To find the biaxial strain in the (100) plane at which Sr2MnFeO6 (P4/mmm) has a density of 5.660 g/cm³ (within 0.010 g/cm³), calculations were run with PBEsol using VASP. The settings covered by the runs are -1.6, -0.8, 0, +0.8 and +1.6 %. No other settings can be checked with this data.

The search starts at +0.8 %, where the result is 5.728 g/cm³.

We know that stretching a crystal usually lowers its density. With the value so far too high, the next run is placed at +1.6 %. It gives 5.665 g/cm³.

Since this falls within the tolerance, the search is complete.